Runs with PBEsol in the unnamed code are used to find the biaxial strain in the (100) plane at which ZrHfSn2Pb4O12 (Amm2) reaches a volume per atom of 14.073 Å³. A deviation of up to 0.020 Å³ is accepted. We can run at -1, -0.5, 0, +0.5 and +1 %. No other settings are possible.

A run at 0 % comes first. It gives 13.990 Å³. The value so far is too low. We know that stretching a crystal usually gives it more volume. This points to +0.5 % as the next setting. It gives 14.087 Å³. This is within the tolerance of the target, 14.073 Å³. The search ends here, after two runs.